Task: among 11 crystals that contain lithium, locate one whose formation energy lies within 0.1000 eV/atom of -0.6580 eV/atom. Each candidate gets its own PBEsol calculation in CP2K 2026.2.

Below, the table gives each candidate with its volume per atom from earlier calculations.

```
candidate             volume per atom (Å³)
KLiTa2O6 (C2)                        13.64
Li2BiSbS6 (R-3)                      21.59
LiRu2W (Heusler)                     13.40
LiTa2AgO6 (R3)                       11.37
LiInO2 (P6_3/mmc)                    13.67
Li2ZnSnS4 (Pc)                       21.44
NaLiTa2O6 (Cmmm)                     11.49
LiSbSe2 (I4_1/amd)                   23.18
KLiNb2O6 (R32)                       12.05
Li6Zn2Pt6GeSn (Fmm2)                 14.50
Li2InSbSe4 (I-4m2)                   22.36
```

Within crystals that contain lithium, earlier results show that a larger volume per atom mostly means a higher formation energy. The search relies on this rule for these crystals only.

1. KLiTa2O6 goes first, with a formation energy of -2.7673 eV/atom.
2. We need a higher value and turn to LiSbSe2, with a larger volume per atom of 23.18 Å³. It returns -0.6273 eV/atom.

This is the crystal we want, and the search ends.